The question is which biaxial strain in the (100) plane gives AlTlSe2 (I4/mcm) a mean nearest-neighbour distance of 2.6260 Å, with a tolerance of 0.0010 Å. Runs with PBEsol in ABINIT settle it. Our calculations admit no settings other than 0, +0.75, +1.5 and +2.25 %.

A first calculation at 0 % returns 2.6086 Å.

So far the value is too low. Given that stretching a crystal usually moves its atoms apart, the search turns to +1.5 %, where the calculation yields 2.6266 Å. The result is close enough to the target of 2.6260 Å, so no further run is needed.